# The minimum direct gap of crystals that contain germanium: a search for a target value

The task is to find a crystal with a minimum direct gap of 1.9 eV among 11 crystals that contain germanium. A result within 0.1 eV counts. We run optB88-vdW in SIESTA, one candidate at a time.

Each candidate's formation energy is known from earlier calculations. The table lists them.

\begin{tabular}{lr}
\hline
candidate & formation energy (eV/atom) \\
\hline
Sc4GeTe7 (P-3m1) & -1.0811 \\
GeSnO3 (Amm2) & -1.4672 \\
Si5Ge7 (C2) & 0.0235 \\
GeSb4Te7 (P-3m1) & -0.1401 \\
GeSb2S4 (R3m) & -0.4162 \\
GeICl (Pnma) & -1.0755 \\
GeSnSe2 (Cmc2\_1) & -0.4090 \\
Si3Ge3N8 (Imm2) & -0.6409 \\
Mg2SiGeN4 (I-4) & -1.1357 \\
GeBiSbS4 (Cm) & -0.5238 \\
Zn2GeO4 (Cmmm) & -1.6176 \\
\hline
\end{tabular}

For crystals that contain germanium, past results show a trend. When the formation energy is higher, the minimum direct gap is mostly smaller. We let this guide the search.

We start with GeBiSbS4. The result is 0.3 eV. To bring the value up, the next candidate has a lower formation energy: GeSnO3 (-1.4672 eV/atom). The result is 1.9 eV. That is our crystal. In total we made two runs.